To identify which of 16 point defects in crystals that contain tungsten has a change in volume per atom of 1.786 % within 0.100 %, we calculate the candidates one at a time with PET-OMat-S+D3(BJ) in UPET. Earlier calculations provide the distance to the site's neighbours for every candidate, as the following table shows.

| candidate | crystal structure | defect | mean distance to neighbours (Å) |
|---|---|---|---|
| W3MoSe8 | Pmm2 | P-doped, cell of 24 atoms | 2.45 |
| WSe2 | P6_3/mmc | Bi-doped, cell of 24 atoms | 2.85 |
| W3MoSe5S3 | P3m1 | Cl-doped, cell of 36 atoms | 2.46 |
| WTeSe | P3m1 | Nb-doped, cell of 36 atoms | 2.60 |
| W4Te3S5 | P3m1 | Ta-doped, cell of 36 atoms | 2.46 |
| W3MoSe4S4 | P-6m2 | 25% P | 2.43 |
| CrWSe2S2 | P3m1 | As-doped, −2% biaxial strain in the (0001) plane, cell of 24 atoms | 2.44 |
| WMoSe4 | P-6m2 | 6.25% Cl | 2.47 |
| WMo3Se7S | P3m1 | Br-doped, cell of 36 atoms | 2.59 |
| W2SeS3 | P3m1 | 5.56% Cl | 2.49 |
| W4TeS7 | P3m1 | Mo-doped, cell of 36 atoms | 2.41 |
| WMoO4 | P-6m2 | Nb-doped, cell of 24 atoms | 2.10 |
| W4Te2SeS5 | Cm | 25% Ta | 2.48 |
| W3MoSe6S2 | Pm | Bi-doped, cell of 24 atoms | 2.86 |
| W3MoSe3S5 | Cm | 20% P | 2.45 |
| WMo3TeS7 | P3m1 | Sc-doped, cell of 36 atoms | 2.66 |

We rely on earlier results for point defects in crystals that contain tungsten, in which a larger distance to the site's neighbours mostly accompanies a larger change in volume per atom, to select among the candidates.

1. The first candidate, Br-doped WMo3Se7S, gives 0.166 %.
2. Since the result is too low, the next candidate has a larger distance to the site's neighbours. For Bi-doped W3MoSe6S2 (2.86 Å), we obtain 1.746 %.

With this result, the search finds the crystal that matches the target of 1.786 %.